## Matching the minimum direct gap of GaAlAs2 (P3m1) to a goal through the pressure

The question here is at which pressure the minimum direct gap of GaAlAs2 (P3m1) reaches 1.026 eV, within 0.008 eV. We answer it with PBE+D3(BJ) calculations in GPAW 26.7.0. The available settings are limited to 0, 0.5, 1, 1.5 and 2 GPa.

The first calculation is done at 0 GPa. It comes out at 0.980 eV. The first run already used a setting at one end of the range, and its result came out too low. That leaves only the settings on one side, so the next run uses 0.5 GPa, which gives 1.024 eV. The result is close enough to the target, so we are done after two runs.